**WMo3N4 (P2/m): reaching a target mean nearest-neighbour distance by varying the biaxial strain in the (010) plane**

The mean nearest-neighbour distance of WMo3N4 (P2/m) depends on the biaxial strain in the (010) plane. We look for the biaxial strain in the (010) plane that gives 2.1825 Å, within 0.0020 Å. For this we run r2SCAN calculations in VASP 6.6.1. Only a fixed set of settings is available. These are -1.2, 0, +1.2 and +2.4 %.

At +2.4 %, the first run gives 2.1972 Å.
Our value is too high. It is known that stretching a crystal usually moves its atoms apart. This points to +1.2 % as the next setting. With +1.2 %, the value is 2.1836 Å.
This result matches 2.1825 Å within the tolerance. So the search is complete.